Among crystals of three elements: a crystal with a specified minimum direct gap

Among 10 crystals of three elements, the task is to find a crystal whose minimum direct gap is 2.325 eV to within 0.100 eV. The minimum direct gap is calculated with RPBE+U, in VASP, candidate by candidate. The geometries used were relaxed with PBEsol in advance. Each candidate's mean atomic mass is known in advance:

```
candidate  structure  mean atomic mass (u)
ZrHfO4         I-4m2                  55.6
InBO3           R-3c                  34.7
ZrPb3O5       I4/mcm                  88.1
LiYSe2          R-3m                  63.4
TiSi2O6         C222                  22.2
TiPb3O5       I4/mcm                  83.3
MnSnO3           R3c                  44.3
SnPbO3           R3c                  74.8
HfTiO4         I-4m2                  48.4
LuBO3           R-3c                  46.8
```

In crystals of three elements, as earlier results show, a smaller minimum direct gap mostly accompanies a higher mean atomic mass. The search uses this as a guide. Candidate one is TiSi2O6: 4.630 eV. The last result is too high, so a crystal with a higher mean atomic mass comes next: ZrHfO4, at 55.6 u. It gives 4.397 eV. That is too high. The next candidate has a higher mean atomic mass: TiPb3O5 (83.3 u), which gives 1.813 eV. The straight line through the two latest results meets the target at a mean atomic mass near 77.8 u. The next candidate, SnPbO3 (74.8 u), returns 2.372 eV. This crystal is the one sought, and the search ends.